Selecting from films with (001) faces by surface energy

Using VASP with PBEsol, candidates from 13 films with (001) faces are calculated one by one until one has a surface energy of 2.161 J/m² within 0.070 J/m². The mean nearest-neighbour distance of each candidate is known from earlier calculations, as listed below.

\begin{tabular}{lrrr}
\hline
candidate & crystal structure & film & mean nearest-neighbour distance (Å) \\
\hline
NbPS(001) & Immm & 6.0 Å & 2.42 \\
SrS(001) & rock salt & 12.0 Å & 2.95 \\
CoS2(001) & Pa-3 & 5.4 Å & 2.17 \\
MgS(001) & rock salt & 5.2 Å & 2.52 \\
MgWO4(001) & P2/c & 4.9 Å & 1.81 \\
SiO2(001) & C2/c & 13.7 Å & 1.59 \\
HfC(001) & rock salt & 13.8 Å & 2.26 \\
YN(001) & rock salt & 4.9 Å & 2.25 \\
PtSi(001) & Pnma & 11.8 Å & 2.40 \\
Ni2Pd(001) & C2/c & 6.3 Å & 2.49 \\
CoPt(001) & P2/m & 12.9 Å & 2.54 \\
AuSn2(001) & I4/mmm & 12.9 Å & 2.97 \\
BaO(001) & rock salt & 14.0 Å & 2.65 \\
\hline
\end{tabular}

The choice is guided by earlier results for films with (001) faces: where the mean nearest-neighbour distance is larger, the surface energy is mostly lower.

Starting with MgS(001) gives 0.452 J/m². Below target, so the search moves to a smaller mean nearest-neighbour distance: SiO2(001) at 1.59 Å gives 2.197 J/m². This is the crystal that was looked for. It meets 2.161 J/m², and the search needed two runs.